## Finding a crystal with a target electron mean free path at 300 K among crystals with the rock-salt structure

Using the unnamed code at the PBEsol level, I search 10 crystals with the rock-salt structure for an electron mean free path at 300 K of 7 nm, with a tolerance of 1 nm, calculating one candidate at a time.

The density of states at the Fermi level of each candidate is known from earlier calculations and is listed in the table below.

```
candidate,DOS at the Fermi level (states/eV per atom)
ScSb,0.176
TiN,0.409
ZrC,0.150
ScP,0.126
HfN,0.303
NbC,0.365
HfC,0.151
TiC,0.153
ZrN,0.335
ScAs,0.131
```

In earlier results for crystals with the rock-salt structure, candidates with a higher density of states at the Fermi level mostly showed a shorter electron mean free path at 300 K. I choose the next candidate accordingly.

HfC is calculated first and gives 24 nm. Since the value is too high, the next candidate should have a higher density of states at the Fermi level. I take ZrN (0.335 states/eV per atom), which yields 6 nm. I therefore take this crystal as the one I was looking for, since its result meets the target within the tolerance. In total I made two runs.